### Matching a target effective electron mass within crystals of space group P-3m1 that contain bismuth

Which of these 8 crystals of space group P-3m1 that contain bismuth reaches an effective electron mass of 0.036 mₑ (within 0.007 mₑ)? We check one candidate after another with PBEsol calculations in VASP. The table below lists the band gap for each candidate, as found in earlier calculations.

```
candidate  band gap (eV)
LaIn2BiO6            1.5
YIn2BiO6             1.3
ScIn2BiO6            1.2
SrMg2Bi2             0.5
ScBiO3               1.7
ScAu2BiO4            1.1
LuIn2BiO6            1.2
ScAl2BiO6            1.9
```

The choice is guided by a trend seen in earlier results for crystals of space group P-3m1 that contain bismuth: the ones with a larger band gap mostly have a larger effective electron mass.

Starting with ScBiO3, we get 0.578 mₑ. That is too high, so we pick a crystal with a smaller band gap next: SrMg2Bi2, whose band gap is 0.5 eV. It gives 0.037 mₑ. So this crystal matches within the tolerance, and the search stops here.